The question is which of 13 crystals of three elements has a minimum optical phonon frequency of 46.5 cm⁻¹, within 4.0 cm⁻¹. I calculated the minimum optical phonon frequency with PET-OMat-S+D3(BJ) in UPET 0.3.1, one candidate at a time. From earlier calculations we already know the bulk modulus of every candidate:

| candidate | structure | bulk modulus (GPa) |
|---|---|---|
| Mg4ZnO5 | I4/mmm | 165.84 |
| In3BN4 | Cmc2_1 | 149.57 |
| Sb4Te5Se | P2/m | 28.38 |
| Sb2Te2S | R3m | 16.81 |
| Sn3SeS5 | R3 | 27.53 |
| TiBrCl | P4/nmm | 54.76 |
| AgSi2P3 | Imm2 | 91.49 |
| GaAlAs2 | R3m | 69.85 |
| GaInSe2 | P-3m1 | 29.61 |
| Y2Sc3N5 | R-3m | 181.86 |
| B4AsP3 | R3m | 151.30 |
| GaIn2Sb3 | Cmc2_1 | 44.27 |
| Zn3HgS4 | P3m1 | 69.74 |

Earlier results for crystals of three elements show that a higher bulk modulus mostly goes with a higher minimum optical phonon frequency, so that's a useful guide for picking the next candidate. Sn3SeS5 comes first, at 70.4 cm⁻¹. Since the result is above the target, I picked a crystal with a lower bulk modulus, Sb2Te2S with 16.81 GPa, and got 46.7 cm⁻¹. This crystal fits 46.5 cm⁻¹, which means the search is over after two runs.